We want the biaxial strain in the (001) plane at which SrTe (rock salt) has a minimum direct gap of 2.218 eV, give or take 0.007 eV, and find it with PBEsol in VASP 6.6.1. The runs are restricted to -1.5, 0, +1.5 and +3 %. No other settings can be used.

A first calculation at 0 % yields 2.317 eV.

That is too high, and a single run does not show which way to go, so a second run is made at −1.5 %. It gives 2.221 eV. The result lies within the tolerance, which ends the search after two runs.